Searching among crystals of three elements for a wanted mean nearest-neighbour distance

We want to find, among 13 crystals of three elements, a crystal with a mean nearest-neighbour distance of 2.7272 Å, allowing 0.0400 Å either way. The mean nearest-neighbour distance is calculated for one candidate after another with MACE-MPA-0 in MACE. For every candidate, the mean atomic mass is already known. The table lists it.

\begin{tabular}{lrr}
\hline
candidate & structure & mean atomic mass (u) \\
\hline
NbWMo2 & P2/m & 117 \\
Hg2SeS & R-3m & 128 \\
FeCo2S4 & spinel & 43 \\
MgHg3O4 & Amm2 & 86 \\
Lu2CdHg & Heusler & 166 \\
VW2N3 & Immm & 77 \\
TaMoB4 & Pmmm & 53 \\
NaMnF3 & cubic perovskite & 27 \\
Hf5B4N & R-3m & 95 \\
InAg6Sn & P4/mmm & 110 \\
CsMnF3 & cubic perovskite & 49 \\
Si3GeO8 & Pmm2 & 24 \\
Hg3Te2Se & P3m1 & 156 \\
\hline
\end{tabular}

Earlier results for crystals of three elements show that those with a higher mean atomic mass mostly have a larger mean nearest-neighbour distance. We can use this to guide our choice.

First up is TaMoB4, for which we obtain 1.9865 Å. To bring the value up toward the target, we try Hg2SeS, with a higher mean atomic mass of 128 u. The result is 2.8353 Å. From a linear estimate through the last two points, the target lay near a mean atomic mass of 118 u. The nearest candidate left was NbWMo2, with 117 u. Its result was 2.7537 Å. This is within the tolerance of the target, so this crystal is the one we were looking for.